I want the biaxial strain in the (001) plane that brings the strain normal to the plane of YSc3Al2N6 (C2) to 0.4 %, within 0.1 %, and I find it through r2SCAN calculations in the unnamed code. The workflow only runs at a fixed set of settings, so I can choose among -2, -1, +1 and +2 % and no other values.

The first run, at −2 %, gives 0.8 %.

The value so far is too high. Since a crystal that is stretched in a plane usually gets thinner across it, I moved to −1 %, which gave 0.4 %.

That is within the tolerance, so the search stops here.